**Searching films that contain copper for a wanted minimum direct gap**

Which crystal should we pick? The candidates are 8 films that contain copper. The goal is a minimum direct gap of 2.280 eV, within 0.050 eV. We compute the minimum direct gap of each candidate separately, with PBE in CP2K. We already know the mean nearest-neighbour distance of every candidate from earlier calculations. Here they are.

```
candidate      crystal structure                    film  mean nearest-neighbour distance (Å)
GaCuSe2(110)               I-42d                   3.9 Å                                2.377
ScCuS2(11-20)               P3m1                   9.3 Å                                2.332
YCuO2(11-20)                R-3m                   3.5 Å                                1.898
AlCuS2(110)                I-42d                   3.8 Å                                2.222
LaCuO2(11-20)               R-3m                   7.7 Å                                1.947
InCuSe2(110)               I-42d                   4.2 Å                                2.479
LiCuCl2(110)                   –  7 Å, Cu at the surface                                2.331
CuCl(10-10)             wurtzite                   9.9 Å                                2.291
```

We can use a trend seen in films that contain copper. Those with a larger mean nearest-neighbour distance mostly have a smaller minimum direct gap.

First up: ScCuS2(11-20). We get a minimum direct gap of 1.188 eV.

With the result below the target, the search moved to LaCuO2(11-20), whose mean nearest-neighbour distance is smaller at 1.947 Å, and obtained 2.314 eV.

This crystal is the one we were looking for.